Finding the biaxial strain in the (100) plane that gives Zr2Hf3C4N (Cm) a target mean nearest-neighbour distance

The question here is at which biaxial strain in the (100) plane the mean nearest-neighbour distance of Zr2Hf3C4N (Cm) reaches 2.2750 Å, within 0.0020 Å, and we answer it with PBEsol calculations in VASP 6.6.1. Only the settings -3, -2, -1 and 0 % are available for runs, so the search is limited to these.

The search begins at 0 %, where the value is 2.2875 Å.

Our current value is too high. Physics points the way here: stretching a crystal usually moves its atoms apart. Following that, we moved to -2 % and obtained 2.2611 Å.

From a straight line through the previous two points, the target should lie at roughly -0.9 %. Running at the nearest setting, -1 %, gives 2.2751 Å.

This lies within the tolerance of the target, so the search ends here, after three runs.

Below, each run mentioned in the text appears once, in the same order as it was made.

```
strain (%),mean nearest-neighbour distance (Å)
0,2.2875
-2,2.2611
-1,2.2751
```